**Determination of the pressure at which Ag2I3 (R-3c) attains a specified lattice parameter c**

A value of the pressure is sought for which Ag2I3 (R-3c) has a lattice parameter c of 20.252 Å, within 0.050 Å. The lattice parameter c is calculated with r2SCAN using VASP. Runs are limited to the following settings: 0, 1.5, 3 and 4.5 GPa.

At 0 GPa, a value of 20.369 Å is obtained. The current value being too high, the next setting is taken on the side indicated by the fact that pressure usually shortens the lattice parameters. At 3 GPa, 19.911 Å is found.

Since the target falls between the values obtained at 0 GPa and 3 GPa, a run is made at 1.5 GPa, between them, giving 20.112 Å. Between the neighbouring settings 0 GPa and 1.5 GPa no further setting is available, and the target of 20.252 Å falls between their results. Neither result is within the tolerance. The best approximation is 20.369 Å, obtained at 0 GPa. By interpolation along a straight line, the target would be reached at about 0.7 GPa.